Searching among crystals that contain selenium for a given maximum zone-centre phonon frequency without LO shift

The task: find which of 15 crystals that contain selenium reaches a maximum zone-centre phonon frequency without LO shift of 96.75 cm⁻¹, within 10.00 cm⁻¹, calculating one candidate at a time with PET-OMAD-S in UPET.

The table lists the mean nearest-neighbour distance of each candidate from earlier calculations.

```
candidate	mean nearest-neighbour distance (Å)
Sn4Se3S5 (Cm)	2.61
Zn3PbTeSe2S (Pm)	2.48
Cd6HgTe6Se (Cm)	2.76
Ca2MgSe3 (P-3m1)	2.84
Be4Te3Se (P-4m2)	2.37
WSe3 (P-1)	2.45
Hg4TeSe3 (P-43m)	2.69
SnPbTeSe (P4/mmm)	3.10
FeSeS (Pmn2_1)	2.24
SiSe2 (P4_12_12)	2.27
CdSnSe2 (R-3m)	2.87
Mg5TeSe4 (Imm2)	2.59
Cd2HgSeS2 (Imm2)	2.55
Zr2Ge2SeS (P4mm)	2.68
Hg3Pb3TeSe2S3 (P31m)	2.68
```

Among crystals that contain selenium, a larger mean nearest-neighbour distance mostly goes with lower values of maximum zone-centre phonon frequency without LO shift, according to earlier results. The search uses this.

For Sn4Se3S5, the first candidate, the maximum zone-centre phonon frequency without LO shift is 302.32 cm⁻¹. The value is too high, so SnPbTeSe is tried next for its larger mean nearest-neighbour distance of 3.10 Å. It gives 96.44 cm⁻¹. The search therefore ends here with the crystal sought.